Protocol: setting the density of states near the Fermi level of Nb (bcc) through the pressure

Target: a density of states near the Fermi level of 1.427 states/eV per atom for Nb (bcc), within 0.006 states/eV per atom, reached by adjusting the pressure. Method: PBE, in GPAW. Calculations are available only at the following settings: 0, 5, 10 and 15 GPa.

We begin at 0 GPa, which yields 1.547 states/eV per atom. The value obtained at the extreme setting used first is too high. This leaves only the settings on one side to be examined, beginning with 5 GPa, for which the calculation gives 1.503 states/eV per atom. A straight line through the last two runs reaches the target at about 13.6 GPa. The nearest available setting is 15 GPa, which gives 1.427 states/eV per atom. This value satisfies the tolerance, so the protocol stops at this point.